We look for a crystal among 11 crystals of four elements with a Young's modulus of 279 GPa. A deviation of up to 10 GPa is accepted. Each candidate is calculated separately with UPET at the PET-OMat-S level.

The table below shows the mean nearest-neighbour distance for each candidate. These values come from earlier calculations.

```
candidate    structure  mean nearest-neighbour distance (Å)
SiGeSn2Pb2        P3m1                               2.7406
K4NiPdAs4         C2/m                               2.7875
CoCu2AuSn4        P3m1                               2.6149
Sc2AlInN4         P2/m                               2.1952
Cu3AsSe3S          R3m                               2.3362
Cd2CuAg3I8          C2                               2.7764
Ta2NbSi3Ge3         C2                               2.6220
Al2Ga2InN5         R3m                               1.9491
Nb2VCN2           Amm2                               2.1738
LaMnBiO         P4/nmm                               2.6850
LaMgBN          P4/nmm                               1.9632
```

We pick candidates using earlier results for crystals of four elements. In that group, a larger mean nearest-neighbour distance mostly means a lower Young's modulus.

For CoCu2AuSn4, the first candidate, we get 76 GPa.

The result is below the target. The next candidate should have a smaller mean nearest-neighbour distance. We take Sc2AlInN4, whose mean nearest-neighbour distance is 2.1952 Å, and get 285 GPa.

The result is close enough to the target. So this crystal is the one we wanted.